This exercise looks for a band gap of 0.840 eV, within 0.070 eV, among 11 crystals of space group Pm-3m that contain tellurium. Candidates are run one after the other with PBEsol in VASP. Known values of the formation energy from earlier calculations are given for all candidates in the table below.

```
candidate  formation energy (eV/atom)
BaPb3Te4                       -0.684
La4Te3S                        -1.671
Ge3SnTe4                       -0.113
Ba3PbTe4                       -1.397
Sr3PbTe4                       -1.381
Sr4Te3S                        -1.779
CdPb3Te4                       -0.321
Ca4TeSe3                       -1.910
Li3TlTe3                       -0.487
Ge4TeS3                        -0.133
Mg4TeS3                        -1.204
```

Among crystals of space group Pm-3m that contain tellurium, a higher formation energy has mostly gone with a smaller band gap in earlier results. The search uses this to choose candidates.

1. For Ba3PbTe4, the first candidate, the calculation gives 1.127 eV.
2. This is too high, so the next candidate has a higher formation energy: Mg4TeS3, with -1.204 eV/atom. It gives 1.763 eV.
3. Mg4TeS3 went the wrong way relative to the target. The formation energy does not tell the whole story, so the search continues. Since the value is above the target, the next choice is CdPb3Te4, whose formation energy is higher at -0.321 eV/atom. The result is 0.000 eV.
4. A straight line through the last two results puts the target at a formation energy of about -0.742 eV/atom. Of those left, BaPb3Te4 comes nearest (-0.684 eV/atom), and it gives 0.887 eV.

The search ends with this crystal, which meets the target after four runs.